The question is at which number of layers the band gap of MoSe2 (P6_3/mmc) reaches 2.1 eV, within 0.1 eV. Calculations with HSE06@PBE in GPAW 26.7.0 answer it. The geometry of each crystal was relaxed beforehand, using PBE+D3(BJ). The available runs are limited to 1, 2, 3 and 5 layers.

At 3 layers, the first run gives 1.4 eV.

This lies below the target. To find the direction, a second run is made at 1 layer. The result is 2.1 eV. This meets the target of 2.1 eV within the tolerance. The search is complete.